### Which of the crystals that contain lithium reaches a chosen maximum zone-centre phonon frequency without LO shift

Using PET-OMat-S in UPET, we calculate the maximum zone-centre phonon frequency without LO shift of 14 crystals that contain lithium one after the other until one reaches 235 cm⁻¹ within 20 cm⁻¹.

The following table gives, for every candidate, the bulk modulus known from earlier calculations.

<table>
<tr><th>candidate</th><th>bulk modulus (GPa)</th></tr>
<tr><td>LiSnTeSe (R3m)</td><td>33</td></tr>
<tr><td>Li2HfMoO6 (R3)</td><td>113</td></tr>
<tr><td>LiTa3 (Pm-3n)</td><td>132</td></tr>
<tr><td>LiFeN (P6_3mc)</td><td>75</td></tr>
<tr><td>KLi2Sb (Heusler)</td><td>25</td></tr>
<tr><td>LiMgPtSn (F-43m)</td><td>84</td></tr>
<tr><td>LiAl2HgPd4 (R-3m)</td><td>108</td></tr>
<tr><td>LiIn2AgTe4 (I-4)</td><td>27</td></tr>
<tr><td>NaLiGa2Se4 (C222_1)</td><td>27</td></tr>
<tr><td>Li2Pb (cubic Laves)</td><td>26</td></tr>
<tr><td>LiScTa (P6_3/mmc)</td><td>68</td></tr>
<tr><td>LiMgSb (P6_3mc)</td><td>30</td></tr>
<tr><td>Li7VO6 (R3)</td><td>94</td></tr>
<tr><td>Li3Ag (Fm-3m)</td><td>25</td></tr>
</table>

Within crystals that contain lithium, a crystal with a higher bulk modulus mostly also has a higher maximum zone-centre phonon frequency without LO shift, according to earlier results. The choice of the next candidate rests on this.

The search starts with Li7VO6. Its maximum zone-centre phonon frequency without LO shift is 684 cm⁻¹. We are above the target and move to KLi2Sb, whose bulk modulus of 25 GPa is lower. This gives 241 cm⁻¹. This is the crystal the search looks for, and the search ends after two runs.